This workflow looks for the biaxial strain in the (0001) plane that brings the strain normal to the plane of Al2AsP (R3m) to 0.7 %, with a tolerance of 0.1 %. The calculations use GFN1-xTB in tblite 0.8.0. Calculations are possible at -2.4, -1.2, +1.2 and +2.4 %. Settings in between these values are not covered.

A first run is made at -2.4 %. It gives 1.5 %. Because a crystal that is stretched in a plane usually gets thinner across it, and the value so far is too high, the workflow moves to -1.2 %. This run gives 0.7 %. With this result inside the tolerance, the workflow stops, having used two runs in total.